# AlP (wurtzite): the biaxial strain in the (11-20) plane required for a given minimum optical phonon frequency

The biaxial strain in the (11-20) plane at which the minimum optical phonon frequency of AlP (wurtzite) reaches 87 cm⁻¹, within 1 cm⁻¹, was determined by calculations with LDA in GPAW. Calculations are restricted to the settings -3.6, -2.4, -1.2 and 0 %, and no others can be run.

First, a run at 0 % was made, giving 100 cm⁻¹. Since the first run already used an extreme setting and its value came out too high, the search could only continue in one direction. The next run was made at -1.2 %, which gave 95 cm⁻¹. A straight line through the last two runs reaches the target at about -3.1 %. The nearest available setting, -3.6 %, was run next and gave 87 cm⁻¹. With this result the target of 87 cm⁻¹ is reached within the tolerance, and the search was ended after three runs.